Finding the strain along [010] under uniaxial stress that gives ZrTa2W3C6 (Cm) a chosen uniaxial stress

Here we search for the strain along [010] under uniaxial stress that brings the uniaxial stress of ZrTa2W3C6 (Cm) to 6.3 GPa, to within 0.7 GPa. Each trial is a calculation with PBE in VASP. Only -1.6, -0.8, +0.8 and +1.6 % are available as settings for the runs, and any answer must be chosen from among them.

The first run is made at −1.6 % and gives a value of −6.8 GPa. Because the current value is too low, we need to push it the other way. Here a basic physical fact helps: more stretching needs more tensile stress. Following it, we choose −0.8 % and obtain −3.3 GPa. If we draw a straight line through the two most recent results, it meets the target near +1.39 %. We therefore run at +1.6 %, the closest available setting, and get 6.5 GPa. This is close enough to 6.3 GPa to count as a match, so no further runs are needed. In total we made three runs.